Finding the pressure that gives Mg2CdAg (Heusler) a chosen Fermi velocity

Which pressure yields a Fermi velocity of 13.01 ×10⁵ m/s (within 0.02 ×10⁵ m/s) for Mg2CdAg (Heusler)? We answer with PBEsol calculations in VASP. Runs are possible at 0, 2, 4 and 8 GPa, and at no other setting.

We start at 0 GPa and obtain 12.91 ×10⁵ m/s.

We start at the end of the available settings, and the value comes out too low. The remaining settings all lie on one side, so we take 2 GPa next and find 13.01 ×10⁵ m/s.

We accept this result, since it falls within the tolerance around the target 13.01 ×10⁵ m/s. The search ends after two runs.